Among 8 crystals of space group P-1, one is sought whose effective electron mass equals 0.47 mₑ to within 0.01 mₑ. Calculations with PBE in VASP 6.6.1 are made for a single candidate at a time. The crystal structures were relaxed beforehand with PBEsol, a different method from the one used for the values here. The candidates and their band gap, as obtained in earlier calculations, are tabulated below.

| candidate | band gap (eV) |
|---|---|
| HfSi2GeO8 | 2.8 |
| RuAs4 | 0.4 |
| Na4PbO4 | 1.4 |
| SrCaMg2O8 | 3.1 |
| Na4GeO4 | 3.0 |
| Hf2SiSnO8 | 3.0 |
| Hf2SiGeO8 | 2.9 |
| Na4SnO4 | 2.2 |

Among crystals of space group P-1, a larger band gap has mostly gone with a larger effective electron mass in earlier results. This trend is used to choose which candidate to try.

The first candidate is Na4SnO4, whose effective electron mass comes out at 0.38 mₑ.

Since the result is below the target, HfSi2GeO8 is chosen next for its larger band gap of 2.8 eV. Its result is 0.47 mₑ.

This crystal is therefore the one being looked for.